**Biaxial strain in the (0001) plane as a control parameter for the mean nearest-neighbour distance of Al2PN (R3m)**

Calculations with PET-MAD-S 1.6+D3(BJ) in UPET 0.3.1 are used to locate the biaxial strain in the (0001) plane at which Al2PN (R3m) has a mean nearest-neighbour distance of 2.011 Å, within 0.001 Å. Calculations are available only at -2.4, -1.6, -0.8 and 0 %.

The first run, at 0 %, gives 2.016 Å. So far the value is too high. It is known that stretching a crystal usually moves its atoms apart. The next run accordingly used -1.6 % and obtained 2.006 Å. From a linear estimate through the last two points, the target lies at about -0.80 %. The next run therefore uses -0.8 % and gives 2.011 Å. The value falls within the tolerance, which ends the search after three runs.